At what biaxial strain in the (0001) plane does the volume per atom of Ga2AsP (P3m1) reach 21.903 Å³, within 0.100 Å³? Calculations with PET-OMAD-S in UPET are used to answer this. Calculations are available only at -3, -1.5, 0, +1.5 and +3 %.

A first calculation at -3 % gives 20.371 Å³. It is known that stretching a crystal usually gives it more volume. With the value so far too low, the search moves to -1.5 %, which yields 20.857 Å³. A straight line through the two latest runs meets the target at roughly +1.7 %. The next run is therefore at +1.5 %, the nearest available setting, giving 21.886 Å³. The target value 21.903 Å³ is reached within the tolerance, which ends the search.